Strain along a shortest lattice vector under uniaxial stress and the minimum direct gap of Hf2Se3S (single layer)

This search looked for the strain along a shortest lattice vector under uniaxial stress that brought the minimum direct gap of Hf2Se3S (single layer) to 0.610 eV, within 0.008 eV, using PBEsol calculations in VASP. The settings open to the runs were limited to -1.6, -0.8, 0, +0.8 and +1.6 %.

The first run, at +1.6 %, gave 0.625 eV. The value from the first run, made at the edge of the available settings, was too high. This left settings on one side only. +0.8 % came next and gave 0.606 eV.

This met the target within the tolerance. In all, two runs were made. Interpolating between the runs put exactly 0.610 eV at about +0.968 %.